For Al2Ga2SbAs3 (Amm2), a volume per atom of 24.497 Å³ is wanted, with a tolerance of 0.010 Å³. The strain along [010] under uniaxial stress is changed from run to run, and the volume per atom is calculated each time with PBEsol in GPAW. For this question, the settings at which runs can be carried out are -0.75, 0, +0.75 and +1.5 %, and no others.

First, the calculation is run at 0 %, giving 24.408 Å³. The result obtained so far is too low. This can be corrected by using the fact that stretching a crystal usually gives it more volume. On that basis +0.75 % is chosen, giving 24.496 Å³. The difference from the target, 24.497 Å³, is now within the tolerance, so the search can be ended.